Calculations with BLYP in SIESTA are used to determine the strain along [010] under uniaxial stress at which the density of SiGeN2O (Cc) equals 3.57 g/cm³, within a tolerance of 0.01 g/cm³. Each run must use one of the following settings: -2, -1, 0, +1 and +2 %.

The run at 0 % serves as a starting point and gives 3.55 g/cm³. The value obtained so far is too low. Since stretching a crystal usually lowers its density, the next run uses −1 %, which gives 3.57 g/cm³. Since this is within the tolerance, the search is complete.